Targeting a given refractive index within crystals that contain oxygen

Among 12 crystals that contain oxygen, we seek one whose refractive index is 2.16 within 0.03, calculating candidates one by one with PBEsol in VASP 6.6.1. The following table collects the minimum direct gap of each candidate from earlier calculations.

<table>
<tr><th>candidate</th><th>structure</th><th>minimum direct gap (eV)</th></tr>
<tr><td>SiO2</td><td>P6_322</td><td>5.55</td></tr>
<tr><td>ZrSnO4</td><td>Cmmm</td><td>2.12</td></tr>
<tr><td>Rb2CdSe2O6</td><td>R-3m</td><td>3.95</td></tr>
<tr><td>RbHf2GaO6</td><td>P4/mmm</td><td>1.80</td></tr>
<tr><td>KPTeH2O3</td><td>Cm</td><td>3.01</td></tr>
<tr><td>Cs2O</td><td>R-3m</td><td>1.49</td></tr>
<tr><td>CO2</td><td>P6_322</td><td>5.79</td></tr>
<tr><td>Li2TiO3</td><td>Immm</td><td>2.40</td></tr>
<tr><td>SrSnO3</td><td>Imma</td><td>1.92</td></tr>
<tr><td>ZrSiO4</td><td>F-43m</td><td>5.02</td></tr>
<tr><td>LuYAl2O6</td><td>R3</td><td>4.22</td></tr>
<tr><td>Ti2GeO6</td><td>C2</td><td>3.86</td></tr>
</table>

For crystals that contain oxygen, earlier results link a larger minimum direct gap with a lower refractive index in most cases, which indicates where to look next. For Ti2GeO6, the first candidate, the result is 1.85. The value is too low, which points to a smaller minimum direct gap. The next candidate, ZrSnO4 at 2.12 eV, gives 2.17. With this result the crystal sought is found, and no further candidates are examined.